### Screening crystals of space group R3 by band gap

Among 10 crystals of space group R3, I looked for one with a band gap of 2.035 eV, within 0.100 eV, calculating one at a time with WC in SIESTA 5.4.2. Earlier calculations already give the volume per atom of every candidate, listed below.

| candidate | volume per atom (Å³) |
|---|---|
| ZrHfCd2O6 | 13.129 |
| Zn4CdGeO6 | 12.581 |
| Li2TaNbO6 | 10.580 |
| Al3GaSe6 | 20.872 |
| TiZn2PbO6 | 11.274 |
| ScAlGa2O6 | 9.953 |
| Al3GaS6 | 17.656 |
| Co3PdSi4 | 11.464 |
| GaBi3O6 | 14.733 |
| Al3GaO6 | 8.950 |

For crystals of space group R3, previous results suggest that the volume per atom and the band gap mostly move in opposite directions. Candidates with a larger volume per atom should therefore have a smaller band gap, and I chose on that basis.

1. Starting with Li2TaNbO6, I got a band gap of 3.391 eV.
2. Too high, so I picked GaBi3O6, whose volume per atom of 14.733 Å³ is larger. Its result was 1.992 eV.

Since this is within the tolerance, this crystal is the answer, found after two runs.